We look for the pressure at which the band gap of SiS2 (CdI2 type) reaches 1.19 eV within 0.02 eV, and answer this with LDA calculations in FLEUR. The crystal structures come from an earlier relaxation with HSE06+D3. Calculations are possible at 0, 2, 4 and 8 GPa and at no intermediate or further settings.

At 0 GPa, the first run yields 1.24 eV. A first result above the target at the outermost setting leaves only one direction open. The search therefore turns to 2 GPa and finds 1.20 eV. With this value inside the tolerance, no further run is needed.